## Determination of the biaxial strain in the (0001) plane yielding a specified minimum direct gap for BaZrSi3O9 (P-6c2)

For BaZrSi3O9 (P-6c2), the biaxial strain in the (0001) plane that brings the minimum direct gap to 4.946 eV within 0.006 eV was sought through calculations with PBE in CP2K. Results can be obtained at -4.5, -3, -1.5 and 0 %, and at no other settings.

The calculation at 0 %, the first of the series, gave 4.763 eV. With the first run placed at the end of the range and its value found to be too low, the settings on one side were excluded. The calculation at -1.5 % followed and gave 4.869 eV.

A linear estimate from the last two runs places the target near -2.6 %. The run was made at -3 %, the closest setting available, and gave 4.934 eV. The change was in the correct direction but insufficient. A run at -4.5 %, further along, gave 4.962 eV. The search was concluded without success. Neighbouring settings -4.5 % and -3 % give results on either side of 4.946 eV, but outside the tolerance. A linear estimate puts the target at roughly -3.6 %, while the best available result is 4.934 eV, for -3 %.